Picking one of the crystals that contain tin by its mean nearest-neighbour distance

Question: which of 16 crystals that contain tin reaches a mean nearest-neighbour distance of 1.7648 Å, within 0.0400 Å? Candidates are taken one by one and calculated with PBEsol in VASP 6.6.1.

Each candidate's mean atomic mass is known beforehand:

```
candidate          mean atomic mass (u)
Si2GeSn5 (I-42m)                   90.3
Co2AgSn (Pmm2)                     86.1
Ag2Pd3Sn (C2/m)                   109.0
BeSnAs2 (I-42d)                    69.4
PbSnS2 (Cm)                        97.5
Zr2HfSn3O9 (Cmmm)                  57.4
Zr2HfSnO8 (Amm2)                   50.6
SiGe2Sn (Fmm2)                     73.0
SiGeSn2O8 (P3m1)                   38.8
ZnAg2Sn (Heusler)                 100.0
CaCoNiSn2 (I-4m2)                  79.0
Zn2CdSnO4 (P3m1)                   53.2
K4SnO4 (P-43m)                     37.7
MgSi2SnO6 (C2/c)                   29.5
SiGe2SnO8 (P-1)                    35.0
Si4Sn (I-4m2)                      46.2
```

For crystals that contain tin, earlier results suggest that mean atomic mass and mean nearest-neighbour distance rise together: a higher mean atomic mass usually means a larger mean nearest-neighbour distance. This is how the candidates are chosen. The first candidate is ZnAg2Sn, with a mean nearest-neighbour distance of 2.8726 Å. The result is too high. We move to a crystal with a lower mean atomic mass, MgSi2SnO6 (29.5 u), which gives 1.7418 Å. Since this lies within the tolerance, the search ends with this crystal.